## Selecting among crystals of space group C2/m by their volume per atom

Using PBEsol in GPAW, we went through 12 crystals of space group C2/m one candidate at a time, looking for one with a volume per atom of 27.67 Å³, within 0.60 Å³.

Below, the candidates are listed together with their known mean atomic mass.

```
candidate,mean atomic mass (u)
Ti2W5,145.0
Cd2Pb3Te5,148.4
Zn2Al3,42.3
TaFeO4,50.1
InPb,161.0
Sn6TeSe2S3,91.2
Na3InCo2O6,33.1
Pd2RhIr,127.0
Nb2W5,157.9
Hf4TiC5,82.2
CaTi2S4,37.7
Au4PBrO4,96.3
```

Earlier work on crystals of space group C2/m shows that their mean atomic mass and volume per atom mostly rise together: a higher mean atomic mass tends to mean a larger volume per atom. This informs our choice.

For Ti2W5, the first candidate, we obtain 15.64 Å³. Since the value is too low, the next candidate should have a higher mean atomic mass. We chose InPb, with 161.0 u, and found 27.62 Å³. This is within the tolerance of the target value, so this crystal is the one we were looking for, found after two runs.